This search looks for the biaxial strain in the (010) plane at which AuPtSn8 (C222) reaches a mean nearest-neighbour distance of 2.8579 Å, within 0.0010 Å. I ran the calculations with PBE in CP2K 2026.2. Only the settings -2.4, -1.2, 0, +1.2 and +2.4 % are open to me for calculations.

The first run, at 0 %, gave 2.8601 Å.

The value so far is too high. Since stretching a crystal usually moves its atoms apart, I moved to -1.2 %, which gave 2.8547 Å. I found no setting that gives 2.8579 Å within the tolerance. The settings -1.2 % and 0 % are adjacent, and their results lie on either side of the target without reaching it. Of the two, 0 % comes closest with 2.8601 Å. Interpolating linearly, the target would be reached at about -0.5 %.